### Screening crystals that contain thallium for a target Young's modulus

The goal was to identify which of 12 crystals that contain thallium has a Young's modulus of 20.4 GPa to within 3.0 GPa. For this purpose, the Young's modulus was calculated with SevenNet-0+D3(BJ) in SevenNet 0.13.0, one candidate after another. The table below lists the mean nearest-neighbour distance of each candidate, as known from earlier calculations.

```
candidate,structure,mean nearest-neighbour distance (Å)
ZnGaTlO4,R3m,2.022
AlGa2Tl3TeSe5,Cm,2.521
SrTl2O2,R-3m,2.566
Al3Tl3TeSe5,Cm,2.492
Ga2Tl2TeSe3,P3m1,2.628
GaTlBi2O6,P-6m2,2.135
GaTlSeS,P3m1,2.529
LuTlAsCl,R3m,2.833
BaSrTl4O4,P2/m,2.593
Al2GaTl3TeSe5,Cm,2.510
BaTl2O2,R-3m,2.653
NbTlO4,P2/c,1.976
```

Since earlier results for crystals that contain thallium show that a lower Young's modulus is mostly found where the mean nearest-neighbour distance is larger, the search was directed accordingly.

For the first candidate, Al3Tl3TeSe5, we obtain a Young's modulus of 31.0 GPa. The value exceeds the target, and we therefore selected SrTl2O2, whose mean nearest-neighbour distance of 2.566 Å is larger. Its calculation gives 32.3 GPa. The result for SrTl2O2 did not follow the expected trend and moved away from the target, a reminder that the mean nearest-neighbour distance is not all that matters. The search went on from there. As the value lies above the target, the search continued with BaTl2O2, which has a larger mean nearest-neighbour distance of 2.653 Å and gives 19.2 GPa. The crystal thus meets the target of 20.4 GPa within the tolerance and is the one the search was aimed at.